The 11 crystals that contain tungsten are searched for a bulk modulus of 76.99 GPa, within 9.00 GPa, by calculating one candidate at a time with PET-OMAD-S in UPET 0.3.1.

For each candidate, the volume per atom from earlier calculations is as follows.

| candidate | volume per atom (Å³) |
|---|---|
| WSnTe2Se2 (P-1) | 28.2 |
| TiAl3WSn (Fdd2) | 19.3 |
| VWSi3Ge (Amm2) | 13.4 |
| W2MoS9 (Cmmm) | 27.0 |
| TiWN (P4/nmm) | 11.8 |
| ZrW3Si7Ge (I4mm) | 14.2 |
| Nb2W3 (I4/mmm) | 16.4 |
| WS3 (P6/mmm) | 27.0 |
| LiW6Se8 (R-3) | 19.9 |
| Zr2VWN4 (Cm) | 10.7 |
| TaW2N3 (R32) | 10.3 |

The choice is guided by earlier results for crystals that contain tungsten: where the volume per atom is larger, the bulk modulus is mostly lower.

The search starts with Zr2VWN4, whose bulk modulus comes out as 271.79 GPa. To bring the value down, WS3 with a larger volume per atom (27.0 Å³) is calculated next: 76.04 GPa. This crystal meets the target 76.99 GPa within the tolerance and ends the search after two runs.